Calculations with UPET at the PET-OMAD-S level are used to find the pressure at which Ta4NbC5 (I4/mmm) has a lattice parameter c of 22.1718 Å ± 0.0090 Å. The data set contains runs at 0, 2, 4 and 8 GPa and at no other settings.

A first calculation at 0 GPa gives 22.2165 Å. The current value is too high. Since pressure usually shortens the lattice parameters, the next setting is 4 GPa, which gives 22.1210 Å.

A straight line through the last two runs reaches the target at about 1.9 GPa. The nearest available setting is 2 GPa, which gives 22.1683 Å. With 22.1683 Å at 2 GPa, the target of 22.1718 Å is met after three runs.